### Search over strain along [010] under uniaxial stress for a chosen volume per atom in Al2SbAs (Pmn2_1)

The volume per atom of Al2SbAs (Pmn2_1) is to be brought to 25.86 Å³, within 0.03 Å³, by adjusting the strain along [010] under uniaxial stress. Each setting is calculated with PBEsol using GPAW 26.7.0. Calculations are available only at the following settings: -4.5, -3, -1.5 and 0 %.

The search begins at -1.5 %, which gives 25.68 Å³. As the result to date is too low, and because stretching a crystal usually gives it more volume, the search moves to 0 %. This gives 25.87 Å³. That is close enough to 25.86 Å³, and no further runs are made. In total two runs were needed. An interpolation between the runs places exactly 25.86 Å³ at about -0.08 %.